Among 15 crystals that contain cadmium, which one has an effective electron mass of 0.680 mₑ (within 0.007 mₑ)? We compute candidates singly with TASK in GPAW. All structures were relaxed with PBEsol before these calculations. Earlier calculations supply the minimum direct gap for all candidates. We list them in the table below.

| candidate | structure | minimum direct gap (eV) |
|---|---|---|
| SrCdAsBr | Pmm2 | 1.35 |
| CdHg2Te2S | Imm2 | 0.48 |
| Cd4TeSe2S | P3m1 | 1.39 |
| MgCdSeS | P3m1 | 3.35 |
| Cd6TeSe3S2 | P31m | 2.26 |
| CdCO3 | R-3c | 5.69 |
| Cd2Hg2SeS3 | P3m1 | 0.90 |
| Cd6SeS5 | P3m1 | 2.23 |
| Zn2Cd2SeS3 | P3m1 | 2.73 |
| ZnCdSn2O6 | R3 | 2.89 |
| Zn2Cd2TeSe3 | P3m1 | 1.92 |
| KLiCdTe2 | I-4m2 | 2.81 |
| Cd2HgSeS2 | Imm2 | 1.53 |
| MgZnCdTe3 | P3m1 | 2.30 |
| ZnBeCdTe3 | P3m1 | 2.49 |

For crystals that contain cadmium, earlier results link a larger minimum direct gap mostly to a larger effective electron mass. We pick candidates with this in mind.

The search begins with Cd6SeS5 and obtains 0.202 mₑ.

We need a larger minimum direct gap and take MgCdSeS, with 3.35 eV. It returns 0.253 mₑ.

That is too low, so we take a crystal with a larger minimum direct gap: CdCO3, with 5.69 eV. It gives 0.676 mₑ.

This meets the target 0.680 mₑ, so this crystal is the one we look for. The search ends after three runs.